Using PBEsol in SIESTA, we will calculate the ionisation energy of 9 films with (100) faces that contain sulfur one by one until we find one at 6.019 eV, allowing a deviation of 0.050 eV. One detail to keep in mind is that the crystal structures were relaxed with r2SCAN before these calculations were made. From earlier calculations we already know the band gap of each candidate. The table lists them.

| candidate | crystal structure | film | band gap (eV) |
|---|---|---|---|
| CuSbS2(100) | Pnma | 15.0 Å | 0.22 |
| Lu4S5O(100) | C2 | 19.6 Å | 2.30 |
| CdBiS2Br(100) | C2/m | 6.6 Å | 0.81 |
| Pb2SeS(100) | P4/nmm | 8.6 Å | 1.10 |
| BaZrS3(100) | Pnma | 7.1 Å | 1.55 |
| Cu2GeS3(100) | Imm2 | 9.4 Å | 0.37 |
| CaSO4(100) | Cmcm | 3.5 Å | 5.43 |
| Li2GePbS4(100) | I-42m | 16.2 Å | 1.87 |
| Cd5TeSe2S2(100) | I-4m2 | 8.6 Å | 1.29 |

Earlier results for films with (100) faces that contain sulfur show that those with a larger band gap mostly have a higher ionisation energy. We can use this to guide the choice. Starting with BaZrS3(100), the calculation yields 5.871 eV. This is too low, so a crystal with a larger band gap is taken next: Li2GePbS4(100), with 1.87 eV. It gives 6.040 eV. Here we have found the crystal we wanted, after two runs.